The task is to find, among 9 point defects in crystals that contain aluminium, one with a substitution energy of 0.684 eV, to within 0.070 eV. Each candidate is calculated separately with PBEsol in CP2K. The table below lists the distance to the site's neighbours of each candidate, taken from earlier calculations.

```
candidate    crystal structure                      defect  mean distance to neighbours (Å)
AlGaIn2Sb4                Pmm2  Mg-doped, cell of 32 atoms                           2.7951
AlBSb2                     R3m  Hg-doped, cell of 28 atoms                           2.7138
LuAl2              cubic Laves  Ca-doped, cell of 24 atoms                           3.2810
AlNi2AuSb2                 R3m  Pb-doped, cell of 24 atoms                           2.6348
AlIn3P4                  P-43m  Si-doped, cell of 32 atoms                           2.3152
Al2Ga2BiAs3                 Pm   P-doped, cell of 32 atoms                           2.4340
Hf2Al3Cu                  R-3m  In-doped, cell of 24 atoms                           2.6720
GaAl3N4                   P3m1  Ge-doped, cell of 32 atoms                           1.9771
AlIn2AsP2                 P3m1  Si-doped, cell of 24 atoms                           2.5546
```

To choose among the candidates, we use what earlier results for point defects in crystals that contain aluminium show: a larger distance to the site's neighbours mostly comes with a lower substitution energy.

The search starts with In-doped Hf2Al3Cu, which gives 0.881 eV. The value is too high. A larger distance to the site's neighbours should help, so Hg-doped AlBSb2 (2.7138 Å) is next. Its result is 0.656 eV. With this result the search is complete, and this is the crystal that was looked for.